## Screening films with (001) faces for a target ionisation energy

One candidate at a time, LDA runs in VASP 6.6.1 look for a crystal among 10 films with (001) faces with an ionisation energy of 6.4 eV, within 0.1 eV.

The mean nearest-neighbour distance of every candidate is known from earlier calculations and listed below.

\begin{tabular}{lrrr}
\hline
candidate & crystal structure & film & mean nearest-neighbour distance (Å) \\
\hline
HfO2(001) & rutile & 4.8 Å & 1.9719 \\
Si5S2O8(001) & – & 9 Å, S at the surface & 1.6554 \\
SrPb2S3(001) & – & 9 Å, Pb at the surface & 2.8481 \\
BaSnPbO4(001) & – & 13 Å, Pb at the surface & 2.2131 \\
AlGaO3(001) & C2/m & 5.5 Å & 1.8938 \\
PdAs2(001) & Pa-3 & 6.0 Å & 2.3876 \\
PbS(001) & rock salt & 5.9 Å & 2.6463 \\
TiO2(001) & I4\_1/amd & 11.8 Å & 1.9149 \\
InAuCl2(001) & – & 9 Å, Au at the surface & 2.4172 \\
LiBeAs(001) & P4/nmm & 18.2 Å & 2.4065 \\
\hline
\end{tabular}

The choice is guided by earlier results for films with (001) faces: a larger mean nearest-neighbour distance has mostly come with a lower ionisation energy.

1. First up is AlGaO3(001), at 7.3 eV.
2. The result is too high. Next comes BaSnPbO4(001), whose mean nearest-neighbour distance is larger (2.2131 Å). It gives 5.4 eV.
3. Linear estimate: a mean nearest-neighbour distance of about 2.0450 Å. Nearest remaining candidate HfO2(001) (1.9719 Å), result 5.0 eV.
4. Moving away from the target, HfO2(001) shows that mean nearest-neighbour distance is not the only factor. The search goes on. Since the result falls short of the target, the next candidate is chosen with a smaller mean nearest-neighbour distance. This is TiO2(001), with a mean nearest-neighbour distance of 1.9149 Å, and its calculation yields 6.5 eV.

This crystal fits the target, so the search stops here.